We seek the number of layers at which InS (P6_3/mmc) has a minimum direct gap of 1.993 eV, to within 0.040 eV. The minimum direct gap is calculated with PBE+D3(BJ) using VASP 6.6.1. Consider only 1, 2, 3 and 4 layers, since runs at any other setting are not possible here.

We begin at 2 layers and obtain 1.452 eV.

The value is below the target, and a single point gives no direction. We therefore try 1 layer, which gives 1.972 eV.

The result is within the tolerance of the target value, so no further run is needed. The search took two runs.